Among 10 films that contain aluminium, we look for a band gap of 0.91 eV, allowing a tolerance of 0.07 eV. The band gap is computed with PBE in VASP 6.6.1, one candidate at a time. Values of the mean nearest-neighbour distance are already available for all candidates from earlier calculations and are summarized in the following table.

```
candidate           crystal structure                     film  mean nearest-neighbour distance (Å)
MgAl3Cu(001)                        –  12 Å, Mg at the surface                               2.6536
ScAlGaN3(010)                    Imm2                    4.4 Å                               2.0821
AlGaInN3(11-20)                  P3m1                    6.6 Å                               1.9087
AlGaO3(0001)                      R-3                   17.9 Å                               1.8852
Al2GaB3P3N3(10-10)               P31m                    9.6 Å                               1.7241
AlB2N3(100)                     I-4m2                    6.8 Å                               1.5968
AlInSbP(11-20)                    R3m                    8.5 Å                               2.5245
Al5SbAs3P(010)                   Imm2                    6.1 Å                               2.4645
Ti4AlSi3(001)                       –  10 Å, Al at the surface                               2.5027
AlInO3(11-20)                     R3c                    7.8 Å                               1.9144
```

In films that contain aluminium, as earlier results show, those with a larger mean nearest-neighbour distance mostly have a smaller band gap. The search is directed accordingly. Starting with AlGaO3(0001), we obtain a band gap of 3.56 eV. Because this is too high, the search moves to AlInSbP(11-20), a crystal with a larger mean nearest-neighbour distance of 2.5245 Å. Its result is 0.92 eV. This crystal matches the target of 0.91 eV within the tolerance and is the one that was looked for.